One by one, 12 crystals of space group C2/m that contain silicon can be calculated with PBE+U in VASP. The question is which of them has a net spin moment per atom of 1.267 μB, within 0.100 μB.

The following table lists the volume per atom of the candidates, known from earlier calculations.

```
candidate      volume per atom (Å³)
Gd3FeSi3                      20.40
LiEu2Si3                      22.59
Gd2Ni5Si4                     15.13
Gd2CoSi2                      19.48
Y2NiSi4O12                    12.64
Ni2Si2O7                      10.74
GdAgSi2                       19.82
Gd2Si2O7                      13.83
Ba4EuAl2Si7                   27.18
Mn3SiO5                       11.96
MgFe3Si2O8                    11.25
Sr9Gd2Mg2Si10                 26.85
```

Earlier results for crystals of space group C2/m that contain silicon show that those with a larger volume per atom mostly have a larger net spin moment per atom. This guides the choice of the next candidate.

Calculated first, LiEu2Si3 yields a net spin moment per atom of 2.368 μB. The result lies above the target. We move to a crystal with a smaller volume per atom, Gd2Ni5Si4 (15.13 Å³), and get 1.332 μB. This crystal meets the target, and the search stops here.